A crystal with the wanted maximum zone-centre phonon frequency without LO shift, picked from crystals of space group R-3c that contain oxygen

Which of these 14 crystals of space group R-3c that contain oxygen has a maximum zone-centre phonon frequency without LO shift of 710.70 cm⁻¹, give or take 20.00 cm⁻¹? We work through them one by one with r2SCAN runs in the unnamed code. For guidance, the mean atomic mass of each candidate, already known:

<table>
<tr><th>candidate</th><th>mean atomic mass (u)</th></tr>
<tr><td>LaGaO3</td><td>51.33</td></tr>
<tr><td>Rh2O3</td><td>50.76</td></tr>
<tr><td>YScO3</td><td>36.37</td></tr>
<tr><td>LuYO3</td><td>62.37</td></tr>
<tr><td>ScInO3</td><td>41.55</td></tr>
<tr><td>ScBO3</td><td>20.75</td></tr>
<tr><td>Y2O3</td><td>45.16</td></tr>
<tr><td>AlBO3</td><td>17.16</td></tr>
<tr><td>LaAlO3</td><td>42.78</td></tr>
<tr><td>TiBiO3</td><td>60.97</td></tr>
<tr><td>LuAlO3</td><td>49.99</td></tr>
<tr><td>ScAlO3</td><td>23.99</td></tr>
<tr><td>LuScO3</td><td>53.58</td></tr>
<tr><td>YAlO3</td><td>32.78</td></tr>
</table>

For crystals of space group R-3c that contain oxygen, past results show mean atomic mass and maximum zone-centre phonon frequency without LO shift mostly moving in opposite directions: a higher mean atomic mass, a lower maximum zone-centre phonon frequency without LO shift. That steers the search.

1. We started with TiBiO3. Its maximum zone-centre phonon frequency without LO shift comes out at 629.94 cm⁻¹.
2. Too low, so we chose LuScO3, with a lower mean atomic mass of 53.58 u. It gives 627.69 cm⁻¹.
3. The result for LuScO3 goes against the guide, so there is more at play than mean atomic mass. We keep going. Since the value is below the target, LuAlO3 is chosen for its lower mean atomic mass (49.99 u). Result: 781.04 cm⁻¹.
4. From a straight line through the last two results, we'd want a mean atomic mass near 51.64 u. LaGaO3 comes nearest (51.33 u) and gives 718.85 cm⁻¹.

This is the crystal we were looking for, found after four runs.